# Choice of biaxial strain in the (11-20) plane for a set volume per atom of AlBN2 (R3m)

This entry seeks the biaxial strain in the (11-20) plane at which AlBN2 (R3m) has a volume per atom of 8.216 Å³. A deviation of 0.020 Å³ is accepted. The runs use PET-OMAD-S in UPET. The permitted settings are -3, -2, -1 and 0 %. Runs at other settings are not possible.

Run one is at -2 %. It gives 7.990 Å³.

The result up to now is too low. The relevant fact is that stretching a crystal usually gives it more volume. This points toward -1 %. At -1 % the value is 8.096 Å³.

The last two runs define a straight line. It meets the target at about +0.1 %. At 0 %, the nearest setting, the value is 8.204 Å³.

This is close enough to the target. No further runs are needed.